**Looking through crystals that contain bismuth for the right refractive index**

Which of these 9 crystals that contain bismuth has a refractive index of 1.98, within 0.04? We calculate the refractive index one candidate at a time with PBEsol in VASP.

From previous calculations we know the minimum direct gap for every candidate. Here they are:

```
candidate              minimum direct gap (eV)
ScInBi2O6 (R-3)                          2.814
Cs3Bi2Br9 (P-3m1)                        2.406
BBiO4 (I-4)                              1.307
BiO2 (C2/c)                              1.259
Ba2BiSbO6 (C2/m)                         2.669
Cs2LiBiBr6 (Fm-3m)                       3.240
SrBiSbO6 (P312)                          1.966
RbBiSe2 (R-3m)                           1.425
ZrCoBi (half-Heusler)                    1.726
```

Earlier results for crystals that contain bismuth show that those with a larger minimum direct gap mostly have a lower refractive index. We use this to guide the choice.

Our first calculation, for ScInBi2O6, gives 2.40. Too high. Going to a larger minimum direct gap, we tried Cs2LiBiBr6 (3.240 eV) and got 2.00. That matches the target of 1.98, so this crystal is our answer and the search is done.